Here the question is which crystal among 10 crystals that contain antimony reaches a minimum direct gap of 2.961 eV, within 0.040 eV. We calculate the minimum direct gap candidate by candidate with rev-vdW-DF2 in VASP 6.6.1.

The following table shows the mean nearest-neighbour distance for each candidate, as obtained in earlier calculations.

```
candidate           mean nearest-neighbour distance (Å)
CaSb2O6 (P-31m)                                    2.06
Sc2GeSb2Te7 (P3m1)                                 2.94
HgSbI2N (Amm2)                                     2.40
BiSbS3 (R3m)                                       2.75
ScGeSb3Te7 (P3m1)                                  2.98
TaPb2SbO6 (Pmm2)                                   2.07
B2SbAs (P-4m2)                                     2.15
Sb2TeSe2 (R-3m)                                    2.90
Ge2SbS2I3 (Cmcm)                                   2.75
ScGe2SbS5 (P3m1)                                   2.63
```

Among crystals that contain antimony, earlier results show that the minimum direct gap is mostly smaller when the mean nearest-neighbour distance is larger, which gives us a sensible order in which to test the candidates.

The first candidate is Sb2TeSe2, and the calculation gives 0.166 eV. Too low. A crystal with a smaller mean nearest-neighbour distance should bring us closer, so we try CaSb2O6 with 2.06 Å, which gives 2.952 eV. This crystal is therefore the one we were looking for, and the search ends here.